**Volume per atom of Ba2ZrNbO6 (P4/mmm) and the strain along [001] under uniaxial stress required for a given value**

Calculations with revPBE in SIESTA 5.4.2 are carried out at several values of the strain along [001] under uniaxial stress until the volume per atom of Ba2ZrNbO6 (P4/mmm) lies within 0.02 Å³ of 14.64 Å³. Calculations are available at the following settings only: -4.5, -3, -1.5 and 0 %.

The search begins at 0 %, which gives 14.87 Å³. Given that stretching a crystal usually gives it more volume, a value that is too high points towards -1.5 %. The run at that setting gives 14.75 Å³. A straight line through the last two runs reaches the target at about -2.9 %. The nearest available setting, -3 %, gives 14.64 Å³. The result meets the target within the tolerance, and the search stops here, after three runs.

The complete sequence of runs is tabulated below.

```
strain (%)  volume per atom (Å³)
0                          14.87
-1.5                       14.75
-3                         14.64
```